## A search over strain along [100] under uniaxial stress for a target density of TiAg (P4/nmm)

At which strain along [100] under uniaxial stress does TiAg (P4/nmm) have a density of 7.743 g/cm³, within 0.005 g/cm³? We answer this question with PBEsol calculations in GPAW. Our runs are limited to the settings -1.5, -0.75, 0, +0.75 and +1.5 %.

The first run, at 0 %, gives 7.791 g/cm³.

The current value is too high, and stretching a crystal usually lowers its density. The next setting is therefore +1.5 %. It returns 7.743 g/cm³. This lies within the tolerance of the target, so the search ends after two runs.